### Which of the crystals of space group P2_13 that contain oxygen has the wanted lattice parameter a

We search 10 crystals of space group P2_13 that contain oxygen for one whose lattice parameter a equals 8.969 Å within 0.060 Å. Each candidate in turn gets a calculation with PBE+U in VASP 6.6.1.

Each candidate comes with a known mean atomic mass, as listed below:

| candidate | mean atomic mass (u) |
|---|---|
| MnSiO4 | 25 |
| TlFeSiO4 | 50 |
| TlFeGeO4 | 57 |
| CrTlSiO4 | 50 |
| RbK2VO3 | 38 |
| NaCrSiO4 | 24 |
| Cs2RbFeO3 | 65 |
| NaCrAlO4 | 24 |
| NaFeGeO4 | 31 |
| Cs3CrO3 | 71 |

Earlier results for crystals of space group P2_13 that contain oxygen guide the search. In these crystals, the lattice parameter a is mostly larger when the mean atomic mass is higher. The search starts with Cs2RbFeO3, whose lattice parameter a comes out as 9.178 Å. This is too high, so the next candidate has a lower mean atomic mass: TlFeSiO4, with 50 u. It gives 7.984 Å. The last two points, on a straight line, place the target near a mean atomic mass of 62 u. We choose TlFeGeO4, whose mean atomic mass of 57 u comes closest, and obtain 8.159 Å. The search ends here without a match. The results so far, together with the rule that guides the search, place the wanted crystal at a mean atomic mass between 57 u and 65 u, but none of the untried candidates falls in that range. The closest result is that of Cs2RbFeO3, at 9.178 Å.